Strain along [100] under uniaxial stress and the effective electron mass of NbS2Cl2 (C2/m)

Sought here is the strain along [100] under uniaxial stress at which NbS2Cl2 (C2/m) attains an effective electron mass of 2.33 mₑ, within 0.02 mₑ, as calculated with r2SCAN+D3(BJ) in VASP 6.6.1. Runs are restricted to -2.4, -1.6, -0.8 and 0 %, and no intermediate settings can be computed.

The first run, at 0 %, gives 1.90 mₑ. A value that is too low, from a first run at an extreme setting, leaves settings on one side only. Next in line was −1.6 %, which gave 2.15 mₑ. The last two runs, joined by a straight line, point to about −2.75 %. Taking the nearest setting, −2.4 %, gives 2.34 mₑ. Since the result falls within the tolerance of the target, the search ends.

For reference, the complete set of runs is tabulated here in chronological order.

\begin{tabular}{lr}
\hline
strain (\%) & electron mass (mₑ) \\
\hline
0 & 1.90 \\
-1.6 & 2.15 \\
-2.4 & 2.34 \\
\hline
\end{tabular}